I search 11 crystals of space group Imm2 for a maximum zone-centre phonon frequency without LO shift of 343 cm⁻¹, within 20 cm⁻¹. Each candidate gets its own PET-OMat-S calculation in UPET 0.3.1. From earlier calculations, the candidates have the following values of bulk modulus.

| candidate | bulk modulus (GPa) |
|---|---|
| TiTa5C3N3 | 275.00 |
| Si7GeC6 | 173.92 |
| YZnCu | 69.40 |
| Ta2W2CN3 | 346.24 |
| Al2GaIn2As5 | 57.38 |
| Ge9Sn | 52.56 |
| ZrWN2 | 291.14 |
| AlGa2Sb3 | 47.26 |
| AlIn2As2N | 72.56 |
| Ta2V2Si7Ge | 166.41 |
| GaInBN3 | 189.93 |

Earlier results for crystals of space group Imm2 show that those with a higher bulk modulus mostly have a higher maximum zone-centre phonon frequency without LO shift, and I use that to guide the choice. The first candidate is Ta2W2CN3, with a maximum zone-centre phonon frequency without LO shift of 680 cm⁻¹. The value is too high. Next is GaInBN3, with a lower bulk modulus of 189.93 GPa, and it gives 880 cm⁻¹. GaInBN3 breaks the rule of thumb and lands further from the target. The bulk modulus is only part of it. Since the result lies above the target, I pick AlGa2Sb3, whose bulk modulus is lower at 47.26 GPa. It gives 306 cm⁻¹. From the last two results, a straight line gives about 56.46 GPa for the bulk modulus. I take Al2GaIn2As5 (57.38 GPa), the nearest candidate left, and get 341 cm⁻¹. It falls within the tolerance, so this crystal is the one, found after four runs.